**Finding the pressure at which Sc3AlGa2N6 (Cm) reaches a target density**

We look for the pressure at which Sc3AlGa2N6 (Cm) has a density of 4.677 g/cm³. A difference of 0.020 g/cm³ is allowed. The runs use PBE in the unnamed plane-wave code. We can only run the calculation at 0, 4, 8, 12 and 16 GPa. No other settings are available.

Our first calculation is at 0 GPa. It yields 4.183 g/cm³. So far the result is too low. Because pressure raises the density, the next setting is 8 GPa. It gives 4.466 g/cm³. Still not there. We continue in the same direction to 12 GPa, which gives 4.567 g/cm³. Fit a straight line to the last two points. It predicts the target at about 16.4 GPa. So we try 16 GPa, which gives 4.666 g/cm³. That is within the tolerance, so the search stops here.